We want the strain along [010] under uniaxial stress at which the density of HfO2 (Pnma) comes to 11.791 g/cm³, give or take 0.010 g/cm³, and we are finding it with PET-OMat-S in UPET. Only -3, -2, -1 and 0 % are open to us as settings for the runs.

Starting from 0 %, we get 11.646 g/cm³. Our current value is too low, and stretching a crystal usually lowers its density. That tells us which side to search, so the next setting was -2 %, giving 11.765 g/cm³.

The last step helped but did not reach the target, so we continued to -3 %. The result is 11.823 g/cm³. We have run out of settings to try. -3 % and -2 % sit next to each other and their results straddle 11.791 g/cm³, but neither is close enough. The better of the two is -2 %, giving 11.765 g/cm³. A linear estimate places the target near -2.4 %.